Which crystal, of 10 crystals that contain mercury, reaches a minimum optical phonon frequency of 15.2 cm⁻¹, within 1.0 cm⁻¹? Candidates are calculated singly with LDA in the unnamed plane-wave code.

Each candidate's volume per atom is already known from earlier calculations, as listed below.

\begin{tabular}{lr}
\hline
candidate & volume per atom (Å³) \\
\hline
HgPbS2 (R-3m) & 22.134 \\
Cs2HgF4 (I4/mmm) & 20.628 \\
Hg6TeSe3S2 (P3m1) & 27.582 \\
Al3Hg (P-6m2) & 17.473 \\
Mg2HgSeS2 (Cm) & 23.753 \\
Ta2HgMo (Heusler) & 17.049 \\
Ba2CuHgO4 (P4/mmm) & 17.018 \\
Na2MgHg (P6\_3/mmc) & 24.630 \\
ZnHg (P4/mmm) & 17.809 \\
Cd2HgSeS2 (Cm) & 25.110 \\
\hline
\end{tabular}

For crystals that contain mercury, earlier results link a larger volume per atom to a lower minimum optical phonon frequency in most cases, which helps pick the next candidate.

The first candidate is HgPbS2, with a minimum optical phonon frequency of 60.1 cm⁻¹. Too high. Next comes Cd2HgSeS2, with a larger volume per atom of 25.110 Å³. Result: 32.4 cm⁻¹. The last two results, joined by a straight line, reach the target at a volume per atom of about 26.958 Å³. Of those left, Hg6TeSe3S2 (27.582 Å³) is closest. It gives 14.8 cm⁻¹. This crystal meets the target of 15.2 cm⁻¹, and the search ends after three runs.